A search through crystals of four elements for a wanted band gap

This part of the report searches 13 crystals of four elements for one with a band gap of 1.765 eV, within 0.100 eV, and the band gap of each candidate is calculated in turn with rSCAN in GPAW. These calculations start from crystal structures which had been relaxed with PBEsol beforehand. The table below lists the known mean atomic mass of all the candidates.

\begin{tabular}{lrr}
\hline
candidate & structure & mean atomic mass (u) \\
\hline
InGeSbSe4 & I-4m2 & 89.30 \\
K2InAgCl6 & Fm-3m & 51.36 \\
SrCaLi2H6 & P4/mmm & 14.76 \\
AlGaIn2O6 & Cm & 42.23 \\
Ca2Mg2CdO5 & Immm & 32.12 \\
SrHfAl2O6 & P4/mmm & 41.61 \\
Al2GaAsP2 & Imm2 & 43.43 \\
Sc2ZrPbO6 & I-42m & 48.43 \\
Cs4HfPbCl12 & R-3m & 74.60 \\
TiRu2BiO6 & R3 & 55.50 \\
Ge4As2IBr & Cm & 80.90 \\
ZnAl4CdO8 & F-43m & 29.55 \\
Cs2ScTlCl6 & Fm-3m & 72.79 \\
\hline
\end{tabular}

For crystals of four elements, earlier results indicate that a higher mean atomic mass usually goes together with a smaller band gap. This helped in deciding which candidate to try.

The search begins with Ge4As2IBr, for which the calculation gives 0.000 eV. The result is too low, which points to a lower mean atomic mass. The next candidate is therefore K2InAgCl6, with a mean atomic mass of 51.36 u, and it gives 1.384 eV. A straight line through the last two results puts the target at a mean atomic mass of about 43.23 u. Of the remaining candidates, Al2GaAsP2 comes closest with 43.43 u, and it gives 1.763 eV. As this falls within the allowed deviation from 1.765 eV, this crystal is the one that was sought, and the search stopped here.